Search among crystals of space group P-3m1 for a prescribed net spin moment per atom

Target: a net spin moment per atom of 0.53 μB within 0.08 μB, among 13 crystals of space group P-3m1. Each candidate was calculated individually with PBEsol using SIESTA 5.4.2.

Earlier calculations give the following values of the density of states near the Fermi level for the candidates.

| candidate | DOS within 0.2 eV of the Fermi level (states/eV per atom) |
|---|---|
| VPtTe4 | 0.615 |
| Ta2CrC3 | 0.371 |
| NbMnAs2 | 0.628 |
| Fe3Co2Pt | 1.054 |
| SrMn2As2 | 0.771 |
| Fe3Co2Pd | 1.063 |
| CoCuPd | 0.930 |
| Fe3Co2Ni | 1.217 |
| K2RhF6 | 0.778 |
| VMnSb2 | 0.866 |
| InFe2Rh3 | 1.023 |
| YScTi2O6 | 0.469 |
| MnFe3Co2 | 0.921 |

Among crystals of space group P-3m1, a higher density of states near the Fermi level has mostly gone with a larger net spin moment per atom in earlier results, and the selection was made accordingly.

Starting with VMnSb2, the net spin moment per atom comes out as 1.09 μB. Since the value exceeds the target, NbMnAs2 was taken next because of its lower density of states near the Fermi level of 0.628 states/eV per atom. The result is 0.55 μB. With this result within the tolerance, the search is complete. It required two runs.